The aim is to find the share of Sb replaced by Nb at which the lattice parameter a of Sb2O5 (Cmcm) reaches 4.0080 Å, within 0.0080 Å, using SevenNet-0 calculations in SevenNet. The available settings are 0, 25, 50 and 75 %, and runs at settings in between are not possible.

The first run, at 50 %, gives 3.8970 Å.

The result lies below the target. To find out which way to move, a second run is made at 0 %, giving 4.0109 Å.

With this result inside the tolerance, no further runs are needed.

An interpolation between the runs gives about 1.3 % for exactly 4.0080 Å.